## Finding a crystal with a chosen effective electron mass among crystals that contain bromine

This section describes a search over 12 crystals that contain bromine. The target is an effective electron mass of 0.32 mₑ, with a tolerance of 0.01 mₑ, and each effective electron mass is computed with r2SCAN in VASP 6.6.1, one candidate at a time. Before these calculations, the structures were relaxed with a different method, PBE.

From earlier calculations, the band gap of each candidate is already known. The values are listed below.

<table>
<tr><th>candidate</th><th>structure</th><th>band gap (eV)</th></tr>
<tr><td>Na6BrCl5</td><td>Cmmm</td><td>5.59</td></tr>
<tr><td>Rb2SnI3Br3</td><td>Fmm2</td><td>0.76</td></tr>
<tr><td>CsPbBr2Cl</td><td>P4/mmm</td><td>2.07</td></tr>
<tr><td>Li4BrCl3</td><td>Cmmm</td><td>6.33</td></tr>
<tr><td>Ag3I2Br</td><td>P-3m1</td><td>1.36</td></tr>
<tr><td>K5Br4Cl</td><td>I4/mmm</td><td>5.00</td></tr>
<tr><td>Cs2Sn2Br3Cl3</td><td>Pmmm</td><td>0.79</td></tr>
<tr><td>Cs2Sn2Br3Cl3</td><td>P4mm</td><td>0.86</td></tr>
<tr><td>CsBa2Br5</td><td>I4/mcm</td><td>4.82</td></tr>
<tr><td>Na6IBrO2</td><td>P4/mmm</td><td>2.49</td></tr>
<tr><td>Na2SnI3Br3</td><td>Fmm2</td><td>0.84</td></tr>
<tr><td>K2SnI3Br3</td><td>Fmm2</td><td>0.73</td></tr>
</table>

To choose among the candidates, we relied on a trend seen in earlier results for crystals that contain bromine: a larger band gap mostly comes with a larger effective electron mass. Our first candidate, Li4BrCl3, gives an effective electron mass of 0.47 mₑ. Too high, so we move to a smaller band gap. The candidate CsBa2Br5 has 4.82 eV and gives 0.81 mₑ. With CsBa2Br5 the value went the wrong way, contrary to the rule of thumb. This shows that the band gap alone does not decide the result, and the search goes on. To bring the value down, we take K2SnI3Br3, which has a smaller band gap (0.73 eV). This gives 0.30 mₑ. The next candidate is chosen with a straight line through the last two results, which meets the target at a band gap of about 0.89 eV. This is closest to Cs2Sn2Br3Cl3 (P4mm) (0.86 eV), which gives 0.17 mₑ. Against expectation, Cs2Sn2Br3Cl3 (P4mm) took us further from the target. The band gap is clearly not the only factor, so we keep searching. Since the value is too low, the next choice is CsPbBr2Cl, with a larger band gap of 2.07 eV. Its result is 0.24 mₑ. The result is below the target. We therefore pick Na6IBrO2, whose band gap is larger at 2.49 eV, and obtain 0.32 mₑ. This is the crystal we were looking for, so the search ends here.